The question is which of 11 crystals that contain arsenic has a mean nearest-neighbour distance of 2.67 Å, within 0.02 Å. We calculate the mean nearest-neighbour distance one candidate at a time, with PET-MAD-S 1.6 in UPET. The following table shows the mean atomic mass, which is known for every candidate.

\begin{tabular}{lrr}
\hline
candidate & structure & mean atomic mass (u) \\
\hline
Al5GaAs3P3 & Cm & 43.53 \\
B2SbAs & P3m1 & 54.58 \\
Al2In2SbAs5 & R3m & 78.00 \\
GaIn5Sb3As3 & Cm & 102.82 \\
In2B2AsN3 & Cm & 46.03 \\
GaIn2As2N & I-4m2 & 77.20 \\
Al2AsN & P3m1 & 35.72 \\
Ga2InBi2As & I-4m2 & 124.52 \\
Al6AsP5 & Cm & 32.64 \\
Ga6AsP5 & P3m1 & 54.01 \\
NbMoAs2 & P2\_1/m & 84.67 \\
\hline
\end{tabular}

Among crystals that contain arsenic, a higher mean atomic mass has mostly gone with a larger mean nearest-neighbour distance in earlier results. We use this to decide which candidate to try.

1. Our first choice is Al6AsP5. The result is 2.38 Å.
2. That is too low, so we turn to a crystal with a higher mean atomic mass: B2SbAs, whose mean atomic mass is 54.58 u. It gives 2.12 Å.
3. B2SbAs did not behave as the rule of thumb predicts, since its result moved away from the target. So the mean atomic mass is not everything, and we continue. We are below the target, so we move to a higher mean atomic mass and take GaIn5Sb3As3 (102.82 u). The result is 2.66 Å.

GaIn5Sb3As3 meets the target with 2.66 Å, after three runs.